The effective electron mass of Ta3NbO10 (Pm) is to be brought to 0.567 mₑ, within 0.004 mₑ, by adjusting the pressure. All runs use PBEsol in VASP. Calculations are available only at the following settings: 0, 5, 10, 15 and 20 GPa.

A first calculation is made at 0 GPa, with the result 0.594 mₑ. An extreme setting was used for the first run, and the resulting value exceeded the target. The remaining settings all lie on one side of it. Of these, 10 GPa came next and gave 0.523 mₑ.

On a linear estimate from the last two runs, about 3.8 GPa is required. The run at 5 GPa, closest to this, gives 0.564 mₑ. The target is thereby reached within the tolerance, which ends the search after a total of three runs.